# Using the pressure to reach a given maximum zone-centre phonon frequency without LO shift for AlAu2 (I4/mmm)

For AlAu2 (I4/mmm), which pressure gives a maximum zone-centre phonon frequency without LO shift of 215.3 cm⁻¹, to within 3.0 cm⁻¹? Calculations with PBEsol, run in VASP 6.6.1, will tell us. The runs are restricted to 0, 4, 8, 12 and 16 GPa, and no other settings can be used.

The first run, at 0 GPa, gives 199.5 cm⁻¹. At the extreme setting the value is too low. With no setting further out to try, the search has to continue on the opposite side, and 4 GPa is the next candidate. Its result is 216.0 cm⁻¹. That is within the tolerance, so the search finishes after two runs.